A crystal with a chosen electronic permittivity, picked from crystals that contain sulfur

Search over 14 crystals that contain sulfur for an electronic permittivity of 5.14, within 0.10. Method: PBEsol. Program: VASP 6.6.1. One candidate per run. Known minimum direct gap, taken from earlier calculations, per candidate:

```
candidate	structure	minimum direct gap (eV)
Ca2MgS3	P-3m1	3.2
CsAg2PS4	I-42m	1.8
ZnBeS2	I-42d	3.0
GeCS4	I-4	2.1
ZnSO4	I-4	5.2
SnS2	I-42d	1.8
LiAlS2	P6_3/mmc	2.3
CdZnS2	P-4m2	1.4
Sr2MgS3	P-3m1	3.0
LiCSN	R3m	4.8
Mg4TeS3	Cm	1.9
K4SnS4	P-43m	2.0
AlS	Pnnm	1.9
MgZnCd4S6	P3m1	1.3
```

For crystals that contain sulfur, earlier results indicate that the electronic permittivity is mostly lower where the minimum direct gap is larger. The search uses this to decide which candidate to try.

Run 1 is AlS. Its electronic permittivity comes out as 6.08. Too high, so the search moves to a larger minimum direct gap. Sr2MgS3 has 3.0 eV and gives 5.24. That matches 5.14. Search done after two runs.